The question considered here is which shear strain between [100] and [001] brings the mean nearest-neighbour distance of Mg2AgPt (P4/mmm) to 2.734 Å, to within 0.003 Å. It is answered by calculations in VASP with PBEsol. Runs were possible at 0, +1.8, +3.6 and +5.4 % only, and the discussion below is confined to these settings.

As a starting point, the calculation at 0 % gives 2.754 Å.
With the initial run placed at the end of the range and its result lying above the target, every remaining candidate setting lies on a single side. Of these, +1.8 % is taken next, and it gives 2.740 Å.
The last step moved the value in the right direction but not far enough. The next calculation is therefore made further on, at +3.6 %, and gives 2.725 Å.
A linear interpolation between the results for +1.8 % and +3.6 % suggests that the target of 2.734 Å would be reached at approximately +2.5 %. These two settings are neighbours, however, and neither yields a result within the tolerance, so the search ends without a match. The closer of them is +1.8 %, with 2.740 Å.